At what share of Zr replaced by Hf does the entropy at 298 K of ZrN (rock salt) reach 22.24 J/(K·mol of atoms), to within 0.20 J/(K·mol of atoms)? We answer this with PET-OMAD-S calculations in UPET. Calculations are available only at 0, 25, 50, 75 and 100 %, so the answer has to be one of these settings.

Starting at 50 %, we find 20.72 J/(K·mol of atoms). The value is below the target. With only one point we cannot tell the direction, so we try 25 % as well, which gives 19.89 J/(K·mol of atoms). A straight line through the last two runs reaches the target at about 96 %. The nearest available setting is 100 %, which gives 22.29 J/(K·mol of atoms). That is close enough to 22.24 J/(K·mol of atoms), and the search stops after three runs.